The biaxial strain in the (001) plane at which ZrSO (P4/nmm) reaches a target density

The density of ZrSO (P4/nmm) is calculated at several values of biaxial strain in the (001) plane with PBE in VASP, until it reaches 5.418 g/cm³ to within 0.010 g/cm³. Results can only be obtained for -1, 0, +1 and +2 %.

At 0 %, the first calculation gives 5.550 g/cm³. At this stage the result is too high. It is known that stretching a crystal usually lowers its density, so the search moved to +2 %, which gave 5.416 g/cm³.

That is close enough to the target of 5.418 g/cm³, and the search stops after two runs. An interpolation between the runs puts the point of exactly 5.418 g/cm³ at roughly +1.97 %.